This section searches 10 crystals that contain aluminium for an estimated Vickers hardness of 5.1 GPa within 0.3 GPa, calculating one candidate after another with PBEsol in VASP.

Values of mean nearest-neighbour distance for the candidates, from earlier calculations:

| candidate | structure | mean nearest-neighbour distance (Å) |
|---|---|---|
| AlGa3In2N6 | P31m | 1.95 |
| Al4Sb3As | R3m | 2.59 |
| AlB2Sb3 | I-4m2 | 2.36 |
| Al2InAs3 | I-4m2 | 2.49 |
| Al2GaInN4 | P-42m | 1.94 |
| AlIn4As5 | R3m | 2.58 |
| AlGa2InP4 | I-42m | 2.38 |
| Al4Sb2AsP | I-4 | 2.47 |
| Al6Sb2AsP3 | C2 | 2.44 |
| Al2GaSb3 | P3m1 | 2.66 |

The choice is guided by earlier results for crystals that contain aluminium, in which a larger mean nearest-neighbour distance was mostly accompanied by a lower estimated Vickers hardness.

1. Al2GaInN4 is calculated first. Its estimated Vickers hardness is 14.0 GPa.
2. The result exceeds the target. The next candidate has a larger mean nearest-neighbour distance: AlIn4As5 (2.58 Å), giving 4.2 GPa.
3. From a straight line through the two latest results, the mean nearest-neighbour distance sought is about 2.52 Å, so Al2InAs3, whose mean nearest-neighbour distance of 2.49 Å is nearest among those remaining, is calculated next. It gives 5.2 GPa.

This crystal is the one sought, and the search ends after three runs.